Finding the biaxial strain in the (0001) plane that gives ScAlO3 (R3c) a target minimum direct gap

Calculations with PBEsol, done in Quantum ESPRESSO, are used to find the biaxial strain in the (0001) plane at which the minimum direct gap of ScAlO3 (R3c) comes to 4.809 eV, within a tolerance of 0.009 eV. For reference, the available settings are -1.6, -0.8, 0, +0.8 and +1.6 %, and no others.

The search starts at 0 %, with a result of 4.867 eV. Since the result is too high and the direction is not yet known, the next run is at +0.8 %. It yields 4.811 eV. That is close enough to the target of 4.809 eV, and the search stops here.